### Searching crystals that contain indium for a wanted band gap

Which of 12 crystals that contain indium has a band gap of 1.9 eV, within 0.1 eV? We calculate the band gap for one candidate at a time, with HSE06@PBE in GPAW 26.7.0. The crystal structures were relaxed beforehand with another method, PBEsol.

This table lists the known mean atomic mass of each candidate.

```
candidate            mean atomic mass (u)
AlIn4SbAs2P2 (C2)                      82
Al2GaInSe6 (R3)                        71
Al2InF9 (P4/mmm)                       28
AlIn3P4 (P3m1)                         62
Al3InN4 (P6_3mc)                       31
AlIn3AsP3 (Amm2)                       67
Al3Ga2InN6 (P1)                        35
AlInO3 (R32)                           38
LiZnInS2 (I-4m2)                       50
AlInS3 (R32)                           48
Mg2Zn4GaIn3O12 (Pm)                    42
AlGa3InN5 (P2/m)                       42
```

Earlier results show a rule for crystals that contain indium: if the mean atomic mass is higher, the band gap is mostly smaller. The choice follows this rule.

Starting with Al2GaInSe6, we get a band gap of 1.0 eV. The result is below the target, so we move to a lower mean atomic mass. The crystal AlIn3P4, at 62 u, gives 1.9 eV. So this is the crystal we wanted, found after two runs.